Which of the films that contain mercury reaches the wanted electron affinity

This section describes a search among 14 films that contain mercury for an electron affinity of 4.79 eV, within a tolerance of 0.09 eV. Each candidate was calculated in turn with PBEsol as implemented in VASP. The following table lists the mean nearest-neighbour distance of each candidate, taken from earlier calculations.

| candidate | crystal structure | film | mean nearest-neighbour distance (Å) |
|---|---|---|---|
| Cd4HgS5(11-20) | R3m | 8.3 Å | 2.4721 |
| AlGaHgO4(11-20) | R3m | 6.3 Å | 1.8799 |
| CdHgS2(100) | Pca2_1 | 10.8 Å | 2.4727 |
| ScGaHgO4(11-20) | R3m | 8.3 Å | 1.9838 |
| Zn3HgS4(11-20) | P3m1 | 7.7 Å | 2.2957 |
| ZnHgSe2(11-20) | R3m | 8.3 Å | 2.4595 |
| HgCdTe2(11-20) | P3m1 | 9.2 Å | 2.7652 |
| K4HgP2(11-20) | R-3m | 5.6 Å | 2.8298 |
| MgHg4Te5(100) | I-4m2 | 9.2 Å | 2.7636 |
| KHgSe(001) | – | 7 Å, K at the surface | 2.9252 |
| HgS(110) | zinc blende | 6.2 Å | 2.4902 |
| Hg2AsI(11-20) | R3m | 9.0 Å | 2.5933 |
| HgSe(11-20) | wurtzite | 8.7 Å | 2.5908 |
| Zn3Hg2Te5(100) | I-4m2 | 8.8 Å | 2.6453 |

Earlier results for films that contain mercury show that those with a larger mean nearest-neighbour distance mostly have a smaller electron affinity. We use this to guide the choice of candidates.

1. The first candidate is MgHg4Te5(100), whose electron affinity comes out as 4.27 eV.
2. The value lies below the target. A crystal with a smaller mean nearest-neighbour distance is therefore next: HgSe(11-20), whose mean nearest-neighbour distance is 2.5908 Å. It gives 4.68 eV.
3. This is below the target, so we turned to CdHgS2(100), whose mean nearest-neighbour distance of 2.4727 Å is smaller. Its result is 4.77 eV.

This crystal is the one we were looking for, and the search ends here.